In this part we want to find which of 10 crystals that contain gallium has a maximum zone-centre phonon frequency without LO shift of 706.28 cm⁻¹, within 20.00 cm⁻¹. The maximum zone-centre phonon frequency without LO shift is calculated for one candidate at a time with SevenNet-l3i5 in SevenNet 0.13.0.

From earlier calculations we already know the bulk modulus for every candidate. These values are shown here:

| candidate | bulk modulus (GPa) |
|---|---|
| GaSb (zinc blende) | 24.53 |
| ZnGa4CdO8 (F-43m) | 163.52 |
| LaGa2BiO6 (P4/mmm) | 182.91 |
| YScGaN3 (Cm) | 122.65 |
| AlGa2In2P5 (R3m) | 61.20 |
| AlGa5PN5 (Cm) | 137.22 |
| Al2Ga4P3N3 (P3m1) | 95.88 |
| Mg2GaInO5 (P6_3/mmc) | 133.51 |
| Ga2CO (P3m1) | 133.60 |
| BaAl2Ga2 (C2/m) | 47.81 |

Among crystals that contain gallium, earlier results show that a higher maximum zone-centre phonon frequency without LO shift is mostly found where the bulk modulus is higher. This guided our choice.

1. First we calculated BaAl2Ga2: 306.56 cm⁻¹.
2. The result is too low. ZnGa4CdO8, with a bulk modulus of 163.52 GPa, is a candidate with a higher bulk modulus, and it gives 702.39 cm⁻¹.

That is close enough, so this is the one.